The aim is to determine the biaxial strain in the (10-10) plane at which the band gap of Al3InO6 (R3) reaches 3.52 eV to within 0.01 eV. The question is addressed through calculations with LDA in CP2K. The calculations were performed on crystal structures that had first been relaxed with PBEsol. Runs were possible at -0.75, 0, +0.75 and +1.5 % only, and the discussion below is confined to these settings.

At 0 %, the initial calculation yields a value of 3.56 eV.

The result is too high. Since one run alone does not indicate the direction in which to proceed, a further calculation follows at +0.75 %, which yields 3.50 eV. A linear interpolation between the results for 0 % and +0.75 % suggests that the target of 3.52 eV would be reached at approximately +0.50 %. These two settings are neighbours, however, and neither yields a result within the tolerance, so the search ends without a match. The closer of them is +0.75 %, with 3.50 eV.